Matching a wanted density within crystals that contain gold

The aim is to find which of 11 crystals that contain gold has a density of 8.09 g/cm³ to within 0.20 g/cm³. Candidates are taken one at a time and calculated with r2SCAN in VASP 6.6.1.

Below are the candidates together with their known mean atomic mass.

| candidate | structure | mean atomic mass (u) |
|---|---|---|
| ScAlAu | half-Heusler | 89.6 |
| InAg3Au2Sn2 | Pm | 133.7 |
| InAu2Bi | P-6m2 | 179.4 |
| MgAuP | P4/nmm | 84.1 |
| GaCd2AuO4 | Aem2 | 69.4 |
| K3AuGe4 | Pmmn | 75.6 |
| La2CuAu | P4/mmm | 134.6 |
| In8AgAu | C222 | 122.3 |
| AgAu3Pd2 | C2/m | 151.9 |
| In4Au | I4_1/a | 131.2 |
| SrAuO2 | P4/mmm | 79.1 |

In crystals that contain gold, as earlier results show, the density is mostly higher when the mean atomic mass is higher. This served as our guide in the search. We start with InAg3Au2Sn2, which gives 10.71 g/cm³. Since the value is too high, the next choice is MgAuP, with a lower mean atomic mass of 84.1 u. Its result is 7.84 g/cm³. A straight-line estimate through the latest two results gives a mean atomic mass of about 88.4 u. Of the candidates not yet calculated, ScAlAu lies nearest, at 89.6 u, and yields 7.13 g/cm³. Here the result for ScAlAu went against the trend in mean atomic mass, moving away from the target. We take this into account and continue. To bring the value up, we take In8AgAu, which has a higher mean atomic mass (122.3 u). This gives 8.10 g/cm³. This is the crystal we were looking for, so the search ends here.